Which strain along [110] under uniaxial stress brings the volume per atom of ZrSO (P4/nmm) to 13.64 Å³, give or take 0.01 Å³? The answer comes from PBEsol calculations in VASP. At present, the runs are limited to 0, +1, +2 and +3 %.

Starting at 0 % gives a value of 13.44 Å³.

So far the result is too low, and stretching a crystal usually gives it more volume. This points to +2 % as the next setting. It gives 13.57 Å³.

A linear estimate from the previous two runs gives about +3.1 %. Next comes +3 %, the nearest available setting, with 13.64 Å³.

That result is close enough to 13.64 Å³, and the search stops after three runs.